The aim here is to find the pressure at which YB2 (P6/mmm) has a density of 5.53 g/cm³, to within 0.02 g/cm³. The runs were done with PET-OMAD-S in UPET 0.3.1. Bear in mind that we can only look at 0, 4, 8 and 12 GPa, since those are the settings for which runs can be done here.

The first run, at 0 GPa, gives 5.17 g/cm³. The value so far is too low. Since pressure raises the density, the next setting to try is 4 GPa, which gives 5.30 g/cm³.

A straight-line estimate through the last two runs lands at about 11.1 GPa. Since 12 GPa is the nearest available setting, that was run next, giving 5.54 g/cm³. That is close enough to the target of 5.53 g/cm³, and the search ends.